This search determines the share of As replaced by Sb that brings the volume per atom of InAs (zinc blende) to 31.1 Å³, within 0.3 Å³. Calculations use RPBE+D3 and are performed in VASP 6.6.1. Runs are available only at the following settings: 0, 25, 50, 75 and 100 %.

First run: setting 100 %, result 36.1 Å³. First run: boundary setting, value too high. Consequently only one direction is open. The next run, with 50 %, returns 32.6 Å³. From a linear estimate the target lies at about 29 %. At 25 %, the nearest available setting, the value is 31.0 Å³. The result agrees with the target of 31.1 Å³ within the tolerance. The search is complete after three runs.